Which of 16 crystals of space group Cm has a longitudinal speed of sound of 6.545 km/s, within 0.200 km/s? To answer this, the longitudinal speed of sound of one candidate after another is calculated with PET-OMat-S in UPET.

The mean nearest-neighbour distance of each candidate is already known from earlier calculations and is listed in the table below.

| candidate | mean nearest-neighbour distance (Å) |
|---|---|
| Ni3RhRu | 2.533 |
| Al2GaIn3N6 | 1.977 |
| ZnIn2TeSe3 | 2.572 |
| Al3Cu3Ru4 | 2.550 |
| Ga3In2SbAs4 | 2.544 |
| Si4PbC5 | 1.920 |
| Al4In2P5N | 2.269 |
| HfTi7Si8 | 2.495 |
| YAlIn2N4 | 2.049 |
| Al3Sb2As | 2.573 |
| In4SbAs2P | 2.654 |
| AlCuAg2 | 2.633 |
| AlIn2BiAs2 | 2.614 |
| TiWSnTe6 | 2.778 |
| Hf2TaNb2CN4 | 2.182 |
| CuRh | 2.618 |

In earlier results for crystals of space group Cm, candidates with a larger mean nearest-neighbour distance have mostly had a lower longitudinal speed of sound. This is used here to narrow the choice.

The first candidate is AlIn2BiAs2, and its longitudinal speed of sound comes out as 3.632 km/s. The result lies below the target, so the next choice is Hf2TaNb2CN4, with a smaller mean nearest-neighbour distance of 2.182 Å. This gives 6.070 km/s. Joining the last two results with a straight line points to a mean nearest-neighbour distance of about 2.098 Å. Among those still untried, YAlIn2N4 (2.049 Å) is nearest, and its result is 5.954 km/s. The result for YAlIn2N4 moved away from the target, contrary to the rule of thumb, so the mean nearest-neighbour distance is evidently not all that counts. The search continues. As the result falls short of the target, we turn to a crystal with a smaller mean nearest-neighbour distance, namely Al2GaIn3N6 (1.977 Å), which yields 6.630 km/s. This is the crystal the search was looking for, so no further candidates need to be checked.